### YSc4N5 (R-3m): adjusting the strain along [1-100] under uniaxial stress to obtain a set transverse strain

Using r2SCAN in VASP, we searched for the strain along [1-100] under uniaxial stress at which the transverse strain of YSc4N5 (R-3m) came to -0.370 %, within 0.040 %. For this question, the available settings were -2, -1, +1 and +2 %, and each run used one of these values.

A first run was made at -2 %. It gave 0.405 %.

At this point the value was too high. From physics, a crystal that is stretched in one direction usually shrinks across it. Following this, +1 % was run next and gave -0.182 %.

A linear estimate based on the last two runs gave about +2.0 %. The run at the nearest available setting, +2 %, gave -0.361 %.

As this was close enough to -0.370 %, the search was finished.